Determination of the biaxial strain in the (0001) plane required for a target maximum zone-centre phonon frequency without LO shift in YbMg2Bi2 (P-3m1)

The maximum zone-centre phonon frequency without LO shift of YbMg2Bi2 (P-3m1) was calculated with SevenNet at the SevenNet-0 level for several values of the biaxial strain in the (0001) plane, until a value of 178.7 cm⁻¹ was reached within 0.5 cm⁻¹. Only the settings -2.4, -1.2, 0, +1.2 and +2.4 % could be sampled in the calculations.

A first run at 0 % gave 183.6 cm⁻¹.

The first result is above the target, so a second point at +1.2 % was calculated to find the direction of change. A value of 178.4 cm⁻¹ was obtained.

The target of 178.7 cm⁻¹ is thus met within the tolerance, and the search was concluded after two runs.